### Which of the crystals that contain iron reaches a target Fermi velocity

We search among 12 crystals that contain iron for one with a Fermi velocity of 3.310 ×10⁵ m/s within 0.040 ×10⁵ m/s, computing one candidate at a time with PBE in FLEUR. A relaxation with PBEsol precedes these calculations and fixes the structures.

The mean atomic mass is already known for every candidate. The table lists it:

```
candidate,structure,mean atomic mass (u)
FeCoAuPd,Pmmm,104.5
FeCo2Cu,P4/mmm,59.3
FeB,Cmcm,33.3
MnFeCoGe,F-43m,60.6
Fe3Pb,Fm-3m,93.7
FeCoNiPt,P2/m,92.1
FeCoNi,I4mm,57.8
FeNi3,I4/mmm,58.0
FeCoNi,Imm2,57.8
FeCoNiPt,Pmm2,92.1
AlFeRe2,Pmmm,113.8
FeNi3,Cmmm,58.0
```

The choice follows a trend seen in earlier results for crystals that contain iron. Those with a higher mean atomic mass mostly also have a higher Fermi velocity.

The first candidate is FeCoNiPt (P2/m), and its Fermi velocity comes out as 3.242 ×10⁵ m/s. This is too low, so we take a crystal with a higher mean atomic mass next: Fe3Pb, whose mean atomic mass is 93.7 u. It gives 3.313 ×10⁵ m/s. The result lies within the tolerance. We take this crystal as the answer and end the search.